**Matching a given formation energy among crystals of space group Ia-3**

This section searches 9 crystals of space group Ia-3 for one whose formation energy is -3.530 eV/atom, within 0.080 eV/atom. Each candidate is calculated separately with PBEsol in VASP 6.6.1. The table below lists the mean nearest-neighbour distance of each candidate as obtained in earlier calculations.

```
candidate  mean nearest-neighbour distance (Å)
Sc2O3                                    2.083
In2O3                                    2.145
La2O3                                    2.397
Gd2O3                                    2.281
Mn2O3                                    1.917
Co2O3                                    1.838
Y2O3                                     2.240
Ga2O3                                    1.945
Al2O3                                    1.864
```

Previous results for crystals of space group Ia-3 show mean nearest-neighbour distance and formation energy varying in opposite directions in most cases, those with a larger mean nearest-neighbour distance having a lower formation energy. This was used to direct the search.

The search begins with Co2O3, which gives -1.074 eV/atom.

To lower the result, a candidate with a larger mean nearest-neighbour distance is selected: Gd2O3 (2.281 Å), giving -3.585 eV/atom.

As the result lies within the tolerance, the search ended with this crystal.